### Searching crystals of space group I4/mmm for a chosen longitudinal speed of sound

Among 9 crystals of space group I4/mmm, we search for one whose longitudinal speed of sound equals 6.397 km/s to within 0.200 km/s. Each candidate is calculated in turn with PBE in GPAW. The following table gives the mean atomic mass, already available for all candidates.

| candidate | mean atomic mass (u) |
|---|---|
| Sc2InN3 | 41.1 |
| LiAl3 | 22.0 |
| NbMo2 | 94.9 |
| Na2Li4CdCl8 | 31.3 |
| Fe | 55.8 |
| CsK3I2Br2 | 83.0 |
| TaAl3 | 65.5 |
| Sn | 118.7 |
| WMo2 | 125.2 |

Within crystals of space group I4/mmm, earlier results link a higher mean atomic mass to a lower longitudinal speed of sound in most cases, which offers a guide for the search.

1. The search starts with Sc2InN3, whose longitudinal speed of sound is found to be 7.855 km/s.
2. Since the value is too high, we move to a crystal with a higher mean atomic mass, namely CsK3I2Br2 at 83.0 u. Its result is 2.482 km/s.
3. Drawing a straight line through the two most recent results, the target corresponds to a mean atomic mass of roughly 52.5 u. Of the candidates left, Fe (55.8 u) is nearest, and its result is 6.422 km/s.

The search thus ends with this crystal, which matches the target of 6.397 km/s within the tolerance. In total it took three runs.